Problem: find the share of Ta replaced by W for which the Debye temperature of Ta (bcc) is 312 K, within 7 K. Method: calculations with PET-MAD-S 1.6, carried out in UPET. We are restricted to runs at 0, 25, 50, 75 and 100 %.

A first run is made at 50 %, and it gives 234 K. This is too low, and a single run does not show which way to go, so a second run is made at 100 %. It gives 337 K. With the target somewhere between the results at 50 % and 100 %, the next setting is 75 %, lying between them. This gives 314 K. No more runs are needed, since this result is within the tolerance of the target. For exactly 312 K, interpolation between the runs gives a setting of about 74.4 %.